For Zn2HgSn (F-43m), find the pressure at which the mean nearest-neighbour distance comes to 2.962 Å within 0.003 Å. Each run is a calculation with PBEsol in VASP. The setting must be one of 0, 1, 2, 3 and 4 GPa, as no other runs are possible.

A first calculation at 0 GPa yields 2.975 Å. Known from physics: pressure usually brings the atoms closer together. With the current value too high, the search moves to 2 GPa and obtains 2.945 Å. Next comes 1 GPa, the available setting nearest to 0.9 GPa, where a straight line through the last two runs reaches the target. It gives 2.960 Å. Here the result meets the target of 2.962 Å within the tolerance, and the search is finished.

Listed below, in order of execution, are the runs described so far.

```
pressure (GPa)	mean nearest-neighbour distance (Å)
0	2.975
2	2.945
1	2.960
```